Using AM05 in Quantum ESPRESSO, I searched 11 crystals of three elements for a Fermi velocity of 2.5 ×10⁵ m/s, within 0.2 ×10⁵ m/s, one calculation at a time.

I started from earlier calculations, which provide the volume per atom of every candidate, as listed below.

```
candidate  structure  volume per atom (Å³)
TiPdSi2         Pmmm                 13.77
Na2HgSn        F-43m                 23.76
TiTaN2         P-3m1                 10.11
CuRh2Sn      Heusler                 14.34
Ag2HgSn        F-43m                 20.00
CaCdPd2      Heusler                 18.36
TiNbN2         P-6m2                 10.08
Fe2CoPd       P4/mmm                 12.06
ScNbC2          R-3m                 11.45
LiInSe        P4/mmm                 24.89
FeCoNi2        P-3m1                 10.49
```

Earlier results for crystals of three elements show that those with a larger volume per atom mostly have a higher Fermi velocity, and I used this to guide my choice. I began with Ag2HgSn and got 9.9 ×10⁵ m/s. The result is above the target, so I picked TiNbN2, whose volume per atom is smaller at 10.08 Å³. It gives 2.5 ×10⁵ m/s. That meets the target of 2.5 ×10⁵ m/s, so this crystal is the one.